Finding the biaxial strain in the (001) plane that gives TiVSi4 (F222) its wanted in-plane stress

For TiVSi4 (F222), we search for the biaxial strain in the (001) plane that yields an in-plane stress of -5.090 GPa within 1.000 GPa, running MACE-MPA-0 calculations in MACE 0.3.16. Only the settings -3, -1.5, +1.5 and +3 % enter the calculations, so the answer must come from among them.

We begin at -3 % and obtain -11.989 GPa.
The value so far is too low. Since more stretching needs more tensile stress, the search moves to +1.5 %, which gives 4.096 GPa.
From the last two runs, a linear estimate gives about -1.1 %. The nearest setting we can use is -1.5 %, which yields -5.394 GPa.
This is within the tolerance of the target value, so the search ends.